**Finding the pressure that gives MnB (Pnma) the lattice parameter c I want**

The question is at which pressure the lattice parameter c of MnB (Pnma) reaches 4.070 Å, within 0.001 Å, and PBEsol calculations in VASP 6.6.1 are used to find it. Keep in mind that the available settings are limited to 0, 1.5, 3 and 4.5 GPa.

The search begins at 1.5 GPa, which gives 4.063 Å.

The value so far is too low, and since pressure usually shortens the lattice parameters, the next setting to try is 0 GPa, which gives 4.070 Å. That meets the target within the tolerance, so we can stop here.